Using PET-OMat-S in UPET 0.3.1, runs on Al3Ga3Sb4As2 (Cm) are made at several values of biaxial strain in the (100) plane until the density comes to 4.71 g/cm³, within 0.01 g/cm³. Calculations could be carried out only at the following settings: -2.4, -1.6, -0.8 and 0 %.

At 0 %, the result was 4.61 g/cm³.

The present result is too low, and because stretching a crystal usually lowers its density, the appropriate side of the range is clear. The next run, at -1.6 %, returned 4.71 g/cm³. The target is thus met within the tolerance, and the search concludes.